The aim is to find the biaxial strain in the (010) plane that brings the band gap of Al3In3As4P2 (Cm) to 0.61 eV within 0.02 eV. We calculate this with PBEsol in GPAW 26.7.0. We compute this quantity only at -0.8, 0, +0.8 and +1.6 %.

The first run, at 0 %, gives 0.88 eV. The value exceeds the target. Since one run does not reveal the direction, we calculate a second point at +1.6 % and obtain 0.60 eV. This result lies within the tolerance, and the search ends. The runs, interpolated, reach precisely 0.61 eV at approximately +1.543 %.